**A worked example: strain along [111] under uniaxial stress and the transverse strain of AlSb (zinc blende)**

The task is to find the strain along [111] under uniaxial stress at which AlSb (zinc blende) has a transverse strain of -0.11 %. A result within 0.02 % counts. We use MACE-MPA-0 in MACE 0.3.16. The answer must come from the settings we can actually run. Those are -1, -0.5, +0.5 and +1 %, and only those.

Run one, at +1 %, gives -0.24 %. Physics tells us that a crystal that is stretched in one direction usually shrinks across it. The value is too low, so we step to -0.5 %. The result is 0.12 %. Fit a straight line to the last two points. The target falls at roughly +0.46 %. So we run at +0.5 %, the nearest setting. We get -0.12 %. That is within the tolerance, so the search ends.

Here is the full list of runs. The order is the order of calculation.

```
strain (%)  transverse strain (%)
1                           -0.24
-0.5                         0.12
0.5                         -0.12
```